The question here is which biaxial strain in the (0001) plane brings the band gap of GaInSe2 (R3m) to 0.335 eV within 0.030 eV. It is answered with r2SCAN+D3(BJ) calculations in GPAW. The crystal structures had been relaxed with PBE+D3(BJ) before these calculations. At settings other than 0, +1, +2 and +3 %, no runs could be done.

A first run at 0 % results in 0.754 eV. With the first run at the limit of the range and its value too high, only the settings on the far side were left to try. +1 % came next and gave 0.542 eV. The last two runs give a linear estimate of about +2.0 %. The nearest setting to this is +2 %, where the result is 0.350 eV. This meets the target within the tolerance, which ended the search.